### Tuning the mean nearest-neighbour distance of Nb2CN (Imm2) by thickness of a film with (100) faces

Search for the thickness of a film with (100) faces that brings the mean nearest-neighbour distance of Nb2CN (Imm2) to 2.109 Å, within 0.003 Å. The values are calculated with r2SCAN in VASP. Runs can be made only at 4.5, 6, 7.4 and 8.9 Å. Settings in between cannot be run.

First run: 7.4 Å, giving 2.134 Å. Too high. A single run cannot tell which way to go. The next run is at 4.5 Å: 2.094 Å. The results at 4.5 Å and 7.4 Å bracket the target. So 6 Å is next. Result: 2.107 Å. The result is close enough to the target 2.109 Å. No further run is needed.